# Screening of crystals of three elements for a target effective electron mass

The search concerns which of 13 crystals of three elements has an effective electron mass of 0.48 mₑ to within 0.02 mₑ. Candidates are evaluated one by one using WC in Quantum ESPRESSO. The geometries used here were obtained from an earlier relaxation with PBE. Values of the minimum direct gap from earlier calculations are given below for all candidates.

```
candidate          minimum direct gap (eV)
NaHO (Cmcm)                           2.76
LiGaS2 (I-42d)                        2.67
YInN2 (P4/nmm)                        0.74
Pb3SeS2 (I4/mmm)                      0.33
ZrGe3O8 (C222)                        2.24
ZrHf3O8 (C222)                        4.27
ZrTi3O8 (C222)                        2.23
CdPbTe2 (P3m1)                        0.64
Al2SbAs (P-4m2)                       1.03
Ge5SnN8 (F-43m)                       1.35
B2PN (P3m1)                           0.86
ScInN2 (P4/nmm)                       0.59
TlReS4 (I4_1/amd)                     1.09
```

Earlier results for crystals of three elements show that a larger minimum direct gap mostly goes with a larger effective electron mass, and this trend is used to guide the choice of candidates. Ge5SnN8 is calculated first and gives 0.14 mₑ. The result lies below the target, and the next candidate is therefore NaHO, whose minimum direct gap is larger at 2.76 eV. A value of 0.49 mₑ is obtained. The search ends with NaHO, whose value of 0.49 mₑ lies within the tolerance. Two runs were performed in total.